Which of these 15 crystals that contain silicon has a Debye temperature of 508.61 K, within 20.00 K? The Debye temperature is calculated for one candidate at a time with PET-OMAD-S in UPET 0.3.1.

The table below gives the mean atomic mass of each candidate, which is known beforehand.

| candidate | structure | mean atomic mass (u) |
|---|---|---|
| SiGeSn2N4 | Pmc2_1 | 49.3 |
| Ti3VSi8 | Pmm2 | 34.9 |
| SiPb2 | fluorite | 147.5 |
| Mo2Si3Ge | Amm2 | 58.1 |
| SiGe | P-6m2 | 50.4 |
| VW2Si3 | Cm | 83.8 |
| Ti2WSi3Ge3 | C2 | 64.6 |
| Si5SnN8 | I-4 | 26.5 |
| Nb2Ru3MoSi3 | Amm2 | 74.4 |
| SiGe4Sn | P3m1 | 72.9 |
| Si4GeSn | C222_1 | 50.6 |
| Mg2SiSnN4 | Pc | 31.4 |
| Si2Ge4SnPb | I-4 | 84.1 |
| HfSi5Ge5C | Cm | 57.8 |
| VW2Si4Ge2 | C2/m | 75.1 |

Among crystals that contain silicon, a higher mean atomic mass has mostly gone with a lower Debye temperature in earlier results. That guides the choice here.

The first candidate is SiGe4Sn. Its Debye temperature comes out at 290.70 K. The result is too low. We move to Ti3VSi8, whose mean atomic mass is lower at 34.9 u, and get 654.27 K. The linear estimate is a mean atomic mass of about 50.1 u. SiGe, whose mean atomic mass is 50.4 u, comes nearest and gives 408.83 K. Drawing a straight line through the last two results, the target should lie near a mean atomic mass of 44.1 u. The closest remaining candidate is SiGeSn2N4 (49.3 u), which gave 500.42 K. This is the crystal we were looking for, so the search stops here.